The aim is to find the pressure at which MgZn3S4 (Pm-3m) attains a mean nearest-neighbour distance of 2.5106 Å (tolerance 0.0040 Å). Calculations with PBEsol in GPAW 26.7.0 are used to answer this. The admissible settings are limited to 0, 2.5, 5, 7.5 and 10 GPa.

The first run, at 5 GPa, gives 2.4895 Å. At this stage the result is too low. It is known that pressure usually brings the atoms closer together. The search therefore moves to 0 GPa, where the value is 2.5296 Å. From the last two runs, a linear estimate puts the target at approximately 2.4 GPa. The nearest setting that can be used is 2.5 GPa, which gives 2.5084 Å. The target is thereby reached within the tolerance, which ends the search after a total of three runs.